## MgZnO2 (R-3m): biaxial strain in the (11-20) plane required for a target density

At what biaxial strain in the (11-20) plane does the density of MgZnO2 (R-3m) come to 5.38 g/cm³, within 0.01 g/cm³? This is settled by calculations with rigid-ion Morse in LAMMPS 22 Jul 2025. No settings other than -1.5, -0.75, 0, +0.75 and +1.5 % were accessible to the calculations.

At 0 %, the first run yields 5.44 g/cm³. It is known that stretching a crystal usually lowers its density. As the current value is too high, the next run uses +1.5 % and gives 5.33 g/cm³. A straight line through the last two runs reaches the target at about +0.82 %. The nearest available setting, +0.75 %, gives 5.38 g/cm³. With this value inside the tolerance, no further runs are needed.

The runs described above are listed below in the order in which they were made.

| strain (%) | density (g/cm³) |
|---|---|
| 0 | 5.44 |
| 1.5 | 5.33 |
| 0.75 | 5.38 |